Minimum direct gap of GaInS2 (P-6m2) as a function of biaxial strain in the (0001) plane

At which biaxial strain in the (0001) plane does the minimum direct gap of GaInS2 (P-6m2) come to 0.6 eV? The answer is found by calculations with PBE+rVV10L in VASP. A deviation of up to 0.1 eV is accepted. Structure relaxation was done in a separate step with PBE+D3(BJ). Only the settings -1, 0, +1 and +2 % are available for runs.

At 0 %, the first run gives 1.0 eV.

The result lies above the target. The direction of change is not yet known. The next run, at +2 %, gives 0.6 eV. The target of 0.6 eV is reached within the tolerance. The search stops after two runs.